Which of 14 crystals of space group I4/mmm has a density of 5.86 g/cm³, within 0.30 g/cm³? The density is calculated with MACE-MPA-0 in MACE, one candidate at a time.

The candidates and their known mean atomic masses:

<table>
<tr><th>candidate</th><th>mean atomic mass (u)</th></tr>
<tr><td>Na4Ta2NbBiO12</td><td>47.4</td></tr>
<tr><td>CdPb3Te4</td><td>155.6</td></tr>
<tr><td>Nb2Se5</td><td>83.0</td></tr>
<tr><td>LaAu2Ge2</td><td>135.6</td></tr>
<tr><td>SmHfSi</td><td>119.0</td></tr>
<tr><td>Sc2InN3</td><td>41.1</td></tr>
<tr><td>TiNb4N5</td><td>49.0</td></tr>
<tr><td>Na2PtH4</td><td>35.0</td></tr>
<tr><td>YAgPt2O4</td><td>81.4</td></tr>
<tr><td>BaReBiSb</td><td>163.6</td></tr>
<tr><td>La2Sb</td><td>133.2</td></tr>
<tr><td>SiO2</td><td>20.0</td></tr>
<tr><td>Cs2AuF4</td><td>77.0</td></tr>
<tr><td>Er2BiO2</td><td>115.1</td></tr>
</table>

The choice draws on earlier results for crystals of space group I4/mmm: there, a higher mean atomic mass usually comes with a higher density.

The search starts with YAgPt2O4, which gives 10.00 g/cm³. This is too high, so the next candidate has a lower mean atomic mass: SiO2, at 20.0 u. It gives 1.87 g/cm³. The last two results, joined by a straight line, place the target at a mean atomic mass of about 50.1 u. TiNb4N5, at 49.0 u, is nearest and gives 7.60 g/cm³. Drawing a straight line through the two latest points gives a mean atomic mass near 40.2 u, so Sc2InN3 (41.1 u) is next. It gives 5.68 g/cm³. This crystal fits the target, and no further candidates are needed.